**Which of the crystals that contain iodine comes closest to the wanted band gap**

The question here is which of 10 crystals that contain iodine has a band gap of 3.26 eV, within 0.08 eV, where the band gap is calculated with HSE06 in VASP one candidate at a time.

From previous calculations we already know the formation energy of each candidate. These values are listed here.

| candidate | structure | formation energy (eV/atom) |
|---|---|---|
| CsPbI3 | Pnma | -1.2168 |
| Cs4Pb4I9Br3 | Pm | -1.2716 |
| CsCaI3 | Cmcm | -1.8415 |
| CsPbI3 | Cmcm | -1.2056 |
| AgHgSI | Pmma | -0.3515 |
| CsIBr2 | R-3m | -1.1228 |
| Cd2Cu3AgI8 | C2 | -0.6026 |
| Li6I3N | P-3m1 | -0.9538 |
| Li6PIO5 | F-43m | -2.2171 |
| Cd2CuAg3I8 | C2 | -0.6174 |

For crystals that contain iodine, earlier results suggest that the formation energy and the band gap mostly move in opposite directions, so those with a higher formation energy tend to have a smaller band gap. This guides the choice.

1. The search begins with CsPbI3 (Cmcm), at 3.14 eV.
2. Because the result is too low, we choose Cs4Pb4I9Br3 next, whose formation energy of -1.2716 eV/atom is lower. Its value is 3.25 eV.

With this result the search is complete, as this crystal is the one we set out to find.